One at a time, 11 crystals of three elements are calculated with LAK in VASP 6.6.1 until one has a minimum direct gap of 5.16 eV, within 0.20 eV. The structures used here were relaxed in advance at the r2SCAN level.

The table lists the mean atomic mass of each candidate, which is already known.

```
candidate	structure	mean atomic mass (u)
HfSnS4	Imma	70.9
TiP2S6	Fdd2	33.6
WSnO5	Pmn2_1	54.6
Ag3AsSe3	R3c	90.8
AlAsO4	P3_121	27.7
MgZnSe2	Cm	61.9
In6BSb7	R3	110.9
Cr4Se3S3	R3	54.1
GaInO3	P6_3/mmc	46.5
AlNO4	P3_121	17.5
NaInSe2	R-3m	73.9
```

In earlier results for crystals of three elements, the minimum direct gap was mostly smaller where the mean atomic mass was higher. This rule, limited to crystals of three elements, informs the selection.

The first candidate is AlNO4, with a minimum direct gap of 6.62 eV.

Since the value is too high, GaInO3 is chosen for its higher mean atomic mass of 46.5 u. Its result is 2.72 eV.

Joining the last two points with a straight line gives a mean atomic mass near 28.4 u. AlAsO4, with 27.7 u, is nearest among the rest and gives 5.05 eV.

This crystal is the one sought. The search is complete after three runs.